Searching among films with (0001) faces for a prescribed ionisation energy

To identify which of 11 films with (0001) faces reaches an ionisation energy of 4.488 eV within 0.080 eV, the ionisation energy is calculated candidate by candidate with PBEsol as implemented in GPAW. Earlier calculations provide the band gap for each candidate, as summarized below.

| candidate | crystal structure | film | band gap (eV) |
|---|---|---|---|
| Si3H(0001) | – | 10 Å, H-capped, H at the surface | 0.8 |
| Bi(0001) | R-3m | 3.9 Å | 0.5 |
| MgSnO3(0001) | R-3 | 4.7 Å | 3.2 |
| Si5Se2O8(0001) | – | 9 Å, Se at the surface | 2.4 |
| C5S2O8(0001) | – | 8 Å, S at the surface | 2.4 |
| Lu2O3(0001) | P-3m1 | 17.2 Å | 3.6 |
| TiZnO3(0001) | R-3 | 18.4 Å | 3.1 |
| Y3ScO6(0001) | – | 10 Å, Sc at the surface | 3.2 |
| Y2Al8O15(0001) | – | 11 Å, Y at the surface | 0.7 |
| SiGe(0001) | P6_3/mmc | 19.3 Å, H-capped | 0.7 |
| ZnSnO3(0001) | R-3 | 4.7 Å | 2.5 |

Earlier results indicate that, within films with (0001) faces, the ionisation energy mostly rises with the band gap: those with a larger band gap have a higher ionisation energy. The search was directed on this basis. Calculation of Lu2O3(0001) as the first candidate yields 6.465 eV. This result is too high, so a crystal with a smaller band gap is taken next: Si5Se2O8(0001), with a band gap of 2.4 eV. It gives 6.468 eV. The result for Si5Se2O8(0001) moved away from the target, contrary to the rule of thumb, so the band gap alone does not decide the outcome. The search is nevertheless continued. To lower the result, a crystal with a smaller band gap is selected: Si3H(0001) (0.8 eV). Its calculation yields 4.560 eV. This crystal is therefore the one that was sought, and the search was concluded after three runs.